# Finding the biaxial strain in the (001) plane that gives RuO2 (rutile) its wanted density of states near the Fermi level

For RuO2 (rutile), we search for the biaxial strain in the (001) plane that yields a density of states near the Fermi level of 0.66 states/eV per atom within 0.01 states/eV per atom, running PBEsol calculations in Quantum ESPRESSO. Only the settings -1, 0, +1 and +2 % enter the calculations, so the answer must come from among them.

The search starts at 0 %, where the result is 0.57 states/eV per atom.

This is too low, and a single run does not show which way to go, so a second run follows at +1 %. It gives 0.60 states/eV per atom.

Still short of the target after a step in the right direction, the search proceeds to +2 % and finds 0.66 states/eV per atom.

The value now falls within the tolerance, which ends the search after three runs.